We want the biaxial strain in the (001) plane at which Zn2SiGeN4 (P2_1) has a mean nearest-neighbour distance of 1.8496 Å, to within 0.0020 Å. The runs below use MACE-MPA-0 in MACE. For this question, the choice is limited to -3, -1.5, 0, +1.5 and +3 %, since those are the only settings at which runs are possible.

Starting at 0 %, we obtain 1.8619 Å. At this point the result is too high. It is known that stretching a crystal usually moves its atoms apart. Following that, the next run uses −3 %, and the value there is 1.8460 Å.

The target is bracketed by −3 % and 0 %. A run at −1.5 %, in between, gives 1.8543 Å. The target of 1.8496 Å is bracketed by −3 % and −1.5 %, two neighbouring settings, and no available setting hits it within the tolerance. We report −3 % as the closest, at 1.8460 Å. Drawing a straight line between the two results gives a crossing at about −2.3 %.